## Pressure and the Debye temperature of TiH2 (I4/mmm)

Target: a Debye temperature of 501.94 K (within 5.00 K) for TiH2 (I4/mmm). The pressure is varied and each setting is calculated with PBEsol in VASP 6.6.1. The answer is limited to the computed settings, which are 0, 3, 6, 9 and 12 GPa.

The first run, at 0 GPa, gives 451.38 K. Because the first run, at the end of the range, gave too low a value, all remaining candidates lie on one side. The next is 3 GPa, with a result of 478.79 K. Drawing a straight line through the last two runs puts the target near 5.5 GPa. The closest available setting is 6 GPa, which gives 503.32 K. With this run the target of 501.94 K is reached within the tolerance, after three runs in all.